The question is: what strain along [100] under uniaxial stress brings the volume per atom of Ga2TeS2 (I4_1md) to 24.82 Å³, to within 0.03 Å³? The calculations use PET-OMAD-S in UPET. Only the following settings can be used in a run: -3, -1.5, 0, +1.5 and +3 %.

At 0 %, the first run gives 25.08 Å³.
At this point the result is too high. It is known that stretching a crystal usually gives it more volume. Applying this, the next setting is -1.5 %, and the run gives 24.82 Å³.
The result meets the target of 24.82 Å³ within the tolerance. The search stops here.